## The biaxial strain in the (0001) plane that gives YAl3Ga2N6 (P3m1) a chosen volume per atom

For YAl3Ga2N6 (P3m1), the volume per atom depends on biaxial strain in the (0001) plane. The aim is a value of 9.065 Å³, within 0.030 Å³. The calculations are done with PBEsol in VASP 6.6.1. The settings at which a calculation may be performed are restricted to -3.6, -2.4, -1.2 and 0 %.

The first result is 9.646 Å³. It comes from the run at 0 %. So far the result was too high. It is known that stretching a crystal usually gives it more volume. That pointed to −2.4 % as the next setting. The run gave 9.260 Å³. Draw a straight line through the last two results. It meets the target near −3.6 %. The closest setting is −3.6 %, which gives 9.072 Å³. The target is 9.065 Å³, and this is within the tolerance. We stop here.

The table shows each run in turn. The first row is the first run made.

```json
[
  {"strain (%)": 0, "volume per atom (Å³)": 9.646},
  {"strain (%)": -2.4, "volume per atom (Å³)": 9.260},
  {"strain (%)": -3.6, "volume per atom (Å³)": 9.072}
]
```